The objective is to find, among 14 crystals of space group P-43m that contain phosphorus, a crystal whose mean nearest-neighbour distance is 2.569 Å within 0.020 Å. Each candidate is calculated separately with LDA in CP2K 2026.2. The mean atomic masses of the candidates are known beforehand and are tabulated below.

| candidate | mean atomic mass (u) |
|---|---|
| In4AsP3 | 78.39 |
| AlGa3P4 | 45.01 |
| B4SbP3 | 32.24 |
| Ga3InP4 | 55.99 |
| Ga4As3P | 66.83 |
| Ga4SbP3 | 61.70 |
| Al4Sb3P | 63.02 |
| In4As3P | 89.38 |
| Ga4P3N | 48.23 |
| Ga4PN3 | 43.99 |
| In4Sb3P | 106.94 |
| B4PN3 | 14.53 |
| Al4SbP3 | 40.33 |
| AlB3P4 | 22.91 |

Within crystals of space group P-43m that contain phosphorus, earlier results show a larger mean nearest-neighbour distance for most of those with a higher mean atomic mass. This serves as a guide in choosing among the candidates.

Starting with Ga4P3N, the calculation yields a mean nearest-neighbour distance of 2.144 Å.

Since the result falls short of the target, the next candidate should have a higher mean atomic mass. This is In4As3P (89.38 u), which gives 2.574 Å.

This crystal meets the target of 2.569 Å within the tolerance and is the one sought.